Out of 12 crystals of space group R-3m that contain oxygen, which has a band gap of 0.6 eV, within 0.1 eV? I computed candidates one after another with PW91 in SIESTA.

Candidates and their known mean atomic mass:

```
candidate	mean atomic mass (u)
La4HfTi3O14	50.1
AuAsO2	76.0
MgCuO2	30.0
InCuO2	52.6
TlAuO2	108.3
CuRhO2	49.6
NaNbO2	37.0
LiRhO2	35.5
NiO	37.3
LiAlO2	16.5
Mg6ZnO7	23.1
Mg2Ga3InO8	35.8
```

Going by past results for crystals of space group R-3m that contain oxygen, those with a higher mean atomic mass mostly show a smaller band gap, and the candidate is chosen accordingly.

First candidate LiRhO2, result 1.3 eV.

Above the target. A higher mean atomic mass is tried with CuRhO2 (49.6 u), which gives 0.7 eV.

It matches 0.6 eV, which ends the search after two runs.